**A search among crystals that contain gallium for a given longitudinal speed of sound**

We searched among 12 crystals that contain gallium for one with a longitudinal speed of sound of 5.47 km/s, within 0.20 km/s, calculating the longitudinal speed of sound with PBEsol in Quantum ESPRESSO 7.5 for one candidate at a time. The table below lists the volume per atom of each candidate, as known from earlier calculations.

```
candidate    structure  volume per atom (Å³)
MgGa2GeN4          I-4                11.536
Ga2SbAs          P-4m2                25.567
AlGa2N3          I-4m2                11.078
Cr3GaO           Pm-3m                10.809
GaB2P3            Imm2                13.966
GaCuS2           I-42d                18.232
Ga2AsP           P-4m2                21.333
LiGa3       Cu3Au type                15.802
GaInN2           I-42d                13.235
GaInAsP            R3m                24.012
Ga3As2PO12          C2                13.481
Ga3SbP2          I-4m2                22.642
```

The choice of candidates was guided by earlier results for crystals that contain gallium, in which a larger volume per atom mostly goes together with a lower longitudinal speed of sound. The search started with GaB2P3, whose longitudinal speed of sound comes out as 8.63 km/s. As the value lies above the target, the search continued with GaInAsP, which has a larger volume per atom of 24.012 Å³ and gives 4.81 km/s. A straight line through the last two results puts the target at a volume per atom of about 22.276 Å³. Of those left, Ga3SbP2 comes nearest (22.642 Å³), and it gives 5.17 km/s. A straight line through the last two results puts the target at a volume per atom of about 21.500 Å³. Of the candidates left, Ga2AsP comes nearest, with 21.333 Å³. It gives 5.39 km/s. This candidate is accordingly the crystal in question, which brought the search to an end.